# Finding the strain along [100] under uniaxial stress that gives CuAgAu2Sn2 (Immm) a target transverse strain

The target here is a transverse strain of 0.8 % for CuAgAu2Sn2 (Immm), accepted within 0.1 %. Runs at different values of the strain along [100] under uniaxial stress are calculated with r2SCAN in VASP until one meets it. Runs are available only at the following settings: -2, -1, +1 and +2 %.

At +1 %, the first calculation gives −0.4 %.

Because a crystal that is stretched in one direction usually shrinks across it, and the value so far is too low, the workflow moves to −2 %. This run gives 0.8 %. This value matches 0.8 % within the tolerance, which ends the search.